At which strain along [010] under uniaxial stress does the maximum atomic spin moment of NbMnB4 (Pmmm) reach 1.853 μB, to within 0.010 μB? Calculations with PBEsol in the unnamed plane-wave code are used to find out. The choice of settings is limited to -3, -1.5, 0, +1.5 and +3 %, and no further values can be calculated.

We begin at 0 %, which gives 1.901 μB.
Too high, then. Since one run alone does not indicate the direction, we make a second at -1.5 % and obtain 1.852 μB.
This is within the tolerance of the target, and the search is complete.